## Finding a crystal with a given transverse speed of sound among crystals of space group P-3m1

It was to be found which of 12 crystals of space group P-3m1 reaches a transverse speed of sound of 2.852 km/s, within 0.100 km/s. For this, the candidates were calculated one at a time with PET-OMat-S, using UPET. Known values of the mean atomic mass for all candidates are listed below.

```
candidate     mean atomic mass (u)
MgPb2Te2Se                     129
Sc2TiRu3                        73
Cr4W3MoN8                       60
SrMg2Bi2                       111
SrAg2S2                         73
Zr2VN3                          46
Ag2Au3Pd4Sn3                   132
ZrHfMoN3                        68
AuRhSn2                        134
TaW3N4                          99
HgPd2Se3                       108
MnFeTe2                         91
```

Among crystals of space group P-3m1, earlier results indicate that the transverse speed of sound is mostly lower where the mean atomic mass is higher. This served as a guide in the search. First, Ag2Au3Pd4Sn3 was calculated, with a result of 0.986 km/s. Too low, so the search moved to a lower mean atomic mass, choosing Sc2TiRu3 at 73 u. It gave 2.853 km/s. This agrees with the target of 2.852 km/s within the tolerance, and the search was concluded with this crystal. In total, two runs were made.